Search among crystals that contain germanium for a wanted band gap

The aim is to identify, among 8 crystals that contain germanium, one with a band gap of 7.481 eV (within 0.080 eV), calculating candidates one after another with Hartree-Fock in VASP 6.6.1. Prior to computing the properties, each structure was relaxed with r2SCAN.

Below, the candidates are listed together with their mean atomic mass, which is known beforehand.

<table>
<tr><th>candidate</th><th>mean atomic mass (u)</th></tr>
<tr><td>Ge3Te2Se (P-3m1)</td><td>92.0</td></tr>
<tr><td>CdGeAs2 (I-42d)</td><td>83.7</td></tr>
<tr><td>CdCu2GeSe4 (I-42m)</td><td>78.5</td></tr>
<tr><td>ZnCu2GeSe4 (I-42m)</td><td>72.6</td></tr>
<tr><td>Cd2GeSnAs4 (I-4)</td><td>89.5</td></tr>
<tr><td>In8Ge2Sb4SeS (Amm2)</td><td>103.9</td></tr>
<tr><td>In4GeSb2Se (I-42m)</td><td>106.8</td></tr>
<tr><td>ZnCdCu4Ge2Se8 (Amm2)</td><td>75.6</td></tr>
</table>

Earlier results for crystals that contain germanium show that those with a higher mean atomic mass mostly have a smaller band gap. This trend guided the choice of candidates. For Cd2GeSnAs4, the first candidate, the result is 6.052 eV. Since the value is below the target, the next choice is ZnCdCu4Ge2Se8, whose mean atomic mass is lower at 75.6 u. The result is 7.390 eV. From a straight line through the two most recent results, the target corresponds to a mean atomic mass of roughly 74.7 u. The nearest remaining candidate, ZnCu2GeSe4 (72.6 u), gives 7.482 eV. This matches 7.481 eV within the tolerance, and the search ends with this crystal.